We have 12 single layers that contain iodine. We want one with an electron affinity of 2.1 eV, give or take 0.1 eV. Each candidate is calculated in turn, using HSE06@PBE in GPAW 26.7.0. Keep in mind where the structures come from. They were relaxed earlier with r2SCAN. From earlier calculations, we have the following values of band gap.

| candidate | band gap (eV) |
|---|---|
| KI | 4.96 |
| ZrI2 | 0.85 |
| TlI | 3.34 |
| ZrTe2I2 | 1.85 |
| HfTe2I2 | 1.85 |
| YTe2I2 | 1.67 |
| LaTe2I2 | 1.76 |
| NbS2I2 | 2.37 |
| InI3 | 2.71 |
| HgI2 | 2.82 |
| InI | 2.81 |
| MgI2 | 4.63 |

For single layers that contain iodine, past results show a trend. When the band gap is larger, the electron affinity is mostly smaller. We let this guide the search.

1. Candidate one is NbS2I2, with a result of 3.5 eV.
2. Since the value exceeds the target, the next candidate should have a larger band gap. This is MgI2, at 4.63 eV, which yields 2.4 eV.
3. Too high, so the next pick has a larger band gap. That is KI, at 4.96 eV, and it comes out at 1.5 eV.

So far, nothing fits. Our rule, applied to the results, narrows the band gap to the range from 4.63 eV to 4.96 eV. We have no untried crystal in that range. The best we found was MgI2, at 2.4 eV.